The question is: what share of Ti replaced by Zr brings the lattice parameter b of HfTi3NbN5 (Imm2) to 4.400 Å, to within 0.010 Å? The calculations use PBEsol in SIESTA 5.4.2. Only the following settings can be used in a run: 0, 33.3, 66.7 and 100 %.

Starting at 66.7 %, the calculation gives 4.468 Å. This is too high. One run does not show which direction to go, so a second run is made at 100 %. It gives 4.522 Å. The linear estimate from the last two runs is about 25 %. At 33.3 %, the nearest available setting, the result is 4.402 Å. No further runs are needed, because this value is within the tolerance. In total, the search took three runs.